**Tuning the lattice parameter c of Al2Ga2GeO8 (C2/m) through the pressure**

The lattice parameter c of Al2Ga2GeO8 (C2/m) should come to 9.2693 Å, within 0.0020 Å. I searched for the pressure that does this, using PBEsol in VASP 6.6.1. The calculations can only be done at 0, 1.5, 3 and 6 GPa, so those are the values to pick from.

The first run, at 0 GPa, gave 9.2961 Å. The value is too high. From physics, pressure usually shortens the lattice parameters. So the next run uses 1.5 GPa. The result is 9.2820 Å. A straight line through the two latest results hits the target near 2.9 GPa. The nearest setting is 3 GPa, and there the result was 9.2696 Å. This lies within the tolerance of the target. The search took three runs.

All runs are in the table below, first to last.

\begin{tabular}{lr}
\hline
pressure (GPa) & c (Å) \\
\hline
0 & 9.2961 \\
1.5 & 9.2820 \\
3 & 9.2696 \\
\hline
\end{tabular}